**Finding a crystal with a given elastic constant C12 among crystals of four elements**

There are 13 crystals of four elements to choose from. The aim is an elastic constant C12 of 164.86 GPa, within 6.00 GPa. Candidates are calculated one after the other with PET-OMat-S in UPET.

The following table lists the volume per atom of the candidates. Each value is taken from earlier calculations.

```
candidate	structure	volume per atom (Å³)
TiGeSnC	P3m1	19.032
CaLiGaP2	I-4m2	18.750
AlAgHg2S4	I-42m	24.198
HfSi3Ge2C2	R3m	15.161
AlFeCo3Pd3	P-4m2	13.066
Al3GaB2Sb6	P31m	25.975
NaLi2LaSb2	P-3m1	24.758
YSc3In4N8	P3m1	15.715
TiAlCoCu	P4mm	13.137
CaFeCoSb2	I-4m2	20.259
Ag2AuPdSn2	P4/nmm	20.106
Ta2MoCN2	P-6m2	10.850
In3AgAs2Te2	P-4m2	32.244
```

Within crystals of four elements, crystals with a larger volume per atom mostly show a lower elastic constant C12. This comes from earlier results. It guides which candidate we try.

The search begins with AlAgHg2S4, which gives 48.79 GPa. The value lies below the target. So the next candidate should have a smaller volume per atom. We take Ta2MoCN2, whose volume per atom is 10.850 Å³. The result is 189.13 GPa. A straight line through the last two results puts the target at a volume per atom of about 13.158 Å³. Among the remaining candidates, TiAlCoCu comes nearest, at 13.137 Å³. It gives 103.67 GPa. By a straight line through the last two results, the target lies near a volume per atom of 11.499 Å³. We take AlFeCo3Pd3, whose volume per atom of 13.066 Å³ is closest among those left. It gives 131.97 GPa. The guiding rule and the results so far point to a volume per atom between 10.850 Å³ and 13.066 Å³. Among the untried candidates, none falls in this interval. The search therefore ends here. Of all the results, Ta2MoCN2's value of 189.13 GPa came closest.